### GaSb (zinc blende): finding the biaxial strain in the (001) plane that gives a chosen density

I looked for the biaxial strain in the (001) plane at which GaSb (zinc blende) has a density of 5.62 g/cm³, allowing 0.01 g/cm³ either way, and used r2SCAN in VASP 6.6.1 for every run. The settings are limited to -2.4, -1.6, -0.8 and 0 %, so any run has to use one of them.

I began with a run at 0 % and got 5.51 g/cm³.

The value so far is too low. Since stretching a crystal usually lowers its density, I moved to -1.6 %, which gave 5.62 g/cm³. Since this lies within the tolerance, no further runs were needed. The search took two runs in total.